# Biaxial strain in the (0001) plane and the maximum zone-centre phonon frequency without LO shift of NiAs (NiAs type)

The aim is to find the biaxial strain in the (0001) plane at which the maximum zone-centre phonon frequency without LO shift of NiAs (NiAs type) reaches 297 cm⁻¹, within 1 cm⁻¹. This is determined by calculations with LDA in SIESTA. Runs are restricted to the settings 0, +0.75, +1.5 and +2.25 %.

The search begins at +2.25 %, where the result is 318 cm⁻¹. At the limit of the range the value obtained was higher than required. The search therefore moves inward to +1.5 %, for which the calculation gives 311 cm⁻¹. A straight line through the last two runs reaches the target at about 0.00 %. The nearest available setting, 0 %, gives 297 cm⁻¹. This satisfies the tolerance. In total the search comprised three runs.